Here the candidates are 8 crystals of 5 elements, and the target is a band gap of 1.92 eV within 0.04 eV. We compute it with TASK in VASP for one crystal at a time. The structures used here were not relaxed with the same method: they had been relaxed with HSE06 beforehand. The mean atomic mass is already known for every candidate and is listed below.

| candidate | mean atomic mass (u) |
|---|---|
| Ga3CuAsPTe2 (I2_12_12_1) | 79 |
| Ba2Ca2BiSbS (I4mm) | 103 |
| Al3B3SbP2N3 (P31m) | 28 |
| YScAlInN4 (P2/m) | 41 |
| AlGa3Cd4As4S4 (R3m) | 70 |
| ZnAlGaSiAs4 (I-4) | 61 |
| Al3GaCd4As4S4 (R3m) | 64 |
| Ca2Pb2BiSbS (I4mm) | 122 |

Earlier results for crystals of 5 elements show that those with a higher mean atomic mass mostly have a smaller band gap. We use this to decide which candidate to try next.

Starting with YScAlInN4, we find a band gap of 2.36 eV. The value exceeds the target, so Al3GaCd4As4S4, with a higher mean atomic mass of 64 u, comes next and gives 2.35 eV. That is too high, so the next candidate has a higher mean atomic mass: Ga3CuAsPTe2, with 79 u. It gives 0.86 eV. A straight line through the last two results puts the target at a mean atomic mass of about 68 u. Of the crystals left, AlGa3Cd4As4S4 comes nearest (70 u), and it gives 1.91 eV. We have found the crystal we were looking for, after four runs.